The aim is to find, among 8 crystals that contain potassium, one with a band gap of 1.225 eV to within 0.100 eV. Each candidate was calculated in turn with SCAN in VASP 6.6.1. The geometries used here come from an earlier relaxation with r2SCAN. For all candidates the mean atomic mass is already available:

```json
[
  {"candidate": "Rb2KAsCl3F3", "structure": "Fmm2", "mean atomic mass (u)": 45},
  {"candidate": "K3TaO8", "structure": "I-42m", "mean atomic mass (u)": 36},
  {"candidate": "K2SnCl6", "structure": "P2_1/c", "mean atomic mass (u)": 46},
  {"candidate": "K2SeBr6", "structure": "Fm-3m", "mean atomic mass (u)": 71},
  {"candidate": "K3Ag3As2", "structure": "R-3m", "mean atomic mass (u)": 74},
  {"candidate": "K2SnI6", "structure": "Fm-3m", "mean atomic mass (u)": 106},
  {"candidate": "KBe2BO3F2", "structure": "R32", "mean atomic mass (u)": 17},
  {"candidate": "K2TaBr6", "structure": "Fm-3m", "mean atomic mass (u)": 82}
]
```

The choice is guided by earlier results for crystals that contain potassium: in these, a higher mean atomic mass usually comes with a smaller band gap.

First up is K2TaBr6: its band gap comes out at 0.000 eV. Too low. A lower mean atomic mass should help, so K2SeBr6 (71 u) comes next, giving 1.873 eV. A linear estimate from the last two points suggests a mean atomic mass near 75 u. The closest remaining candidate is K3Ag3As2, at 74 u, giving 1.349 eV. The closest result was 1.349 eV, obtained for K3Ag3As2. That is not close enough, as the results and the guiding rule indicate a mean atomic mass between 74 u and 82 u, and no candidate left untried lies in that range. The search therefore closes without a result.